Debye temperature among crystals of space group Pa-3

The search looked for a Debye temperature of 476.6 K, within 20.0 K, among 11 crystals of space group Pa-3. Each candidate was calculated in turn in UPET at the PET-MAD-S 1.6 level.

Below, the already known mean atomic mass is listed for every candidate.

```
candidate  mean atomic mass (u)
WAs2                        111
NiTe2                       105
RuS2                         55
ZnS2                         43
PdTe2                       121
PtTe2                       150
PtP2                         86
CdS2                         59
NiP2                         40
PdP2                         56
OsS2                         85
```

For crystals of space group Pa-3, earlier results indicated that the Debye temperature was mostly lower where the mean atomic mass was higher. This rule guided the search.

1. For the first candidate, PtTe2, the result was 111.9 K.
2. The value lay below the target, so PtP2, with a lower mean atomic mass (86 u), followed. It gave 459.9 K.

This crystal matched the target of 476.6 K, and the search was ended after two runs.